# Volume per atom of LiInO (P4/mmm) tuned by biaxial strain in the (110) plane

Task: find the biaxial strain in the (110) plane at which the volume per atom of LiInO (P4/mmm) reached 13.420 Å³, within 0.030 Å³. Calculations were run with rSCAN in VASP. Settings available for the runs: 0, +1.5, +3 and +4.5 %. Nothing in between could be run.

The first run, at +4.5 %, gave 13.802 Å³. The value so far was too high. Since stretching a crystal usually gives it more volume, the next run used +1.5 %, on the side this pointed to, and gave 13.405 Å³. The result lay within the tolerance, so the search stopped there.